**Tuning the band gap of Mo2TeSe2S (P3m1) through the biaxial strain in the (0001) plane**

Which biaxial strain in the (0001) plane brings the band gap of Mo2TeSe2S (P3m1) to 1.675 eV, give or take 0.010 eV? The answer comes from PBE0@PBE calculations in GPAW. These calculations start from structures that had already been relaxed with rev-vdW-DF2. Results are available for 0, +0.5, +1 and +1.5 %, and nowhere in between.

The first run, at +1.5 %, gives 1.483 eV. Starting from an end of the range produced a value that was too low, so all remaining candidates lie on one side. Next in line is +0.5 %, with a result of 1.673 eV. With the target of 1.675 eV met within the tolerance, the search ends.